This section describes a search among 10 crystals of three elements for one whose effective electron mass equals 0.13 mₑ, within 0.02 mₑ. Each candidate is calculated individually with WC in Elk 10.4.9. Prior to these calculations, all structures were relaxed with PBEsol.

The minimum direct gap of each candidate is known from earlier calculations and is listed below.

```
candidate	structure	minimum direct gap (eV)
YGaN2	R-3m	1.912
HfNiSi	half-Heusler	1.102
KZnF3	cubic perovskite	5.478
BaSrF4	P4/nmm	6.942
MgZnSe2	P3m1	1.528
BaLiBi	P-6m2	0.331
CaMg2Bi2	P-3m1	0.521
TiPtGe	half-Heusler	1.803
NaTlI2	P4/mmm	2.321
KZnP	P-6m2	0.927
```

For crystals of three elements, previous results indicate that the effective electron mass is mostly larger where the minimum direct gap is larger. The next candidate is chosen on this basis. The first calculation is carried out for YGaN2 and yields an effective electron mass of 0.41 mₑ. The value lies above the target. The search therefore moves to CaMg2Bi2, whose minimum direct gap of 0.521 eV is smaller, and obtains 0.04 mₑ. On a linear estimate from the last two results, the target corresponds to a minimum direct gap of about 0.859 eV. The candidate nearest to this is KZnP, at 0.927 eV, and the calculation gives 0.13 mₑ. This is the crystal that was sought, and the search concludes here.